Out of 12 crystals that contain tungsten, we want one whose volume per atom comes to 19.7 Å³, with a tolerance of 0.5 Å³. The volume per atom is computed with rVV10 in the unnamed plane-wave code, one candidate after another.

The table below lists the mean atomic mass of each candidate, which is already known.

```
candidate     structure  mean atomic mass (u)
Nb2W2Te4Se3S       P3m1                   111
TaWS4             P-3m1                    82
WO2            fluorite                    72
W3Te5Se              Cm                   141
WS2                Pnma                    83
TaW3Se2S6          P3m1                    90
WMo3Te5S3            Cm                   100
WMo3S8            P-6m2                    61
WMoO6            P2_1/m                    47
NbW3Se8           P-6m2                   106
Ti2WSe6            C2/m                    84
WMoO6            Pmc2_1                    47
```

Among crystals that contain tungsten, a higher mean atomic mass mostly goes with a larger volume per atom, according to earlier results. That helps us decide which candidate to try.

1. The first candidate is WMo3Te5S3, and its volume per atom comes out as 23.6 Å³.
2. To bring the result down, we choose TaWS4, whose mean atomic mass of 82 u is lower. Its result is 19.3 Å³.

This crystal meets the target of 19.7 Å³ within the tolerance, so we stop after two runs.